### Locating the biaxial strain in the (001) plane at which Nb2AsP (Imm2) reached the desired mean nearest-neighbour distance

In this section, the biaxial strain in the (001) plane was sought at which the mean nearest-neighbour distance of Nb2AsP (Imm2) reached 2.5410 Å to within 0.0010 Å. The runs were made with PBEsol in CP2K. Calculations could be performed at -2.25, -1.5, -0.75 and 0 %, and at these settings alone.

The value obtained in the first run, at 0 %, was 2.5560 Å. So far the result had been too high. It is known that stretching a crystal usually moves its atoms apart. The search therefore moved to -0.75 %, and this gave 2.5486 Å. A linear estimate from the last two runs placed the target near -1.52 %. The run was made at the nearest available setting, -1.5 %, and gave 2.5417 Å. The result was therefore close enough to the target of 2.5410 Å, and no further runs were made.